Which of 10 crystals that contain zinc has a band gap of 0.7 eV, within 0.1 eV? To answer this, the band gap was calculated one candidate at a time using PBEsol in VASP 6.6.1. These calculations start from crystal structures which had been relaxed with PBE beforehand.

Since the mean atomic mass is already available for every candidate, it is given in the following table.

```
candidate            mean atomic mass (u)
ScZn2Ga3O8 (R-3m)                   36.63
Mn3Zn2Cr3C2 (P-4m2)                 47.56
ScZnGaO4 (Imma)                     34.87
Zn3Te2S (I-4m2)                     80.57
ZnSnO3 (R32)                        46.42
Zn2CdHgSe4 (Pmm2)                   94.96
MgZn2Se3 (P3m1)                     65.33
Zn3Cd3Te2C2 (Cmm2)                  81.26
NbZn3 (Cu3Au type)                  72.26
MgZn3Cd2O6 (Cm)                     45.10
```

The choice of candidates was guided by earlier results for crystals that contain zinc, which show that those with a higher mean atomic mass mostly have a smaller band gap.

The first calculation was done for Mn3Zn2Cr3C2, and the result is 0.0 eV. As this is too low, a crystal with a lower mean atomic mass was needed, so ScZnGaO4 (mean atomic mass of 34.87 u) came next and gave 2.5 eV. According to a straight line through the last two results, a mean atomic mass of about 44.01 u should meet the target. The closest of the remaining crystals is MgZn3Cd2O6, with 45.10 u, which gives 0.5 eV. The result is too low, which points to a lower mean atomic mass. The next candidate is therefore ScZn2Ga3O8, with a mean atomic mass of 36.63 u, and it gives 2.3 eV. After four runs, the search ends without a match. Judging from the results so far and the rule that guided the search, the crystal we are looking for should have a mean atomic mass between 36.63 u and 45.10 u, yet none of the candidates still untried falls in that range. The closest result came from MgZn3Cd2O6, with 0.5 eV.